The question here is which share of Ba replaced by Ca gives Ba3BiN (Pm-3m) a formation energy of −0.87 eV/atom, to within 0.02 eV/atom. Calculations with PBEsol, run in Quantum ESPRESSO 7.5, are used to answer it. The possible settings for a run are limited to 0, 33.3, 66.7 and 100 %, so the answer has to be found among these values.

Starting at 100 %, the result is −1.13 eV/atom.

The starting setting was the most extreme one available, and the value it produced was too low. It follows that the answer must lie among the settings on one side only. The next step therefore takes 33.3 %, with the result −0.87 eV/atom. With this the target of −0.87 eV/atom is met within the tolerance, and the search is complete.